### The volume per atom of Nb2Co7 (C2/m) as a function of pressure

Calculations with PBEsol in VASP were used to determine the pressure for which Nb2Co7 (C2/m) reaches a volume per atom of 11.09 Å³, within 0.04 Å³. The available runs are restricted to 0, 5, 10 and 15 GPa, and intermediate settings were not computed.

A first calculation at 0 GPa yields 11.60 Å³. The value so far is too high, and since pressure lowers the volume per atom, the next run moved to 10 GPa, which gave 11.16 Å³. The change was in the right direction but too small, and the next run, at 15 GPa, goes further. It gives 10.96 Å³. No setting meets the tolerance. The target of 11.09 Å³ lies between the results at the neighbouring settings 10 GPa and 15 GPa, but neither is close enough. The nearest is 10 GPa, with 11.16 Å³, and a straight line between the two results reaches the target at about 11.8 GPa.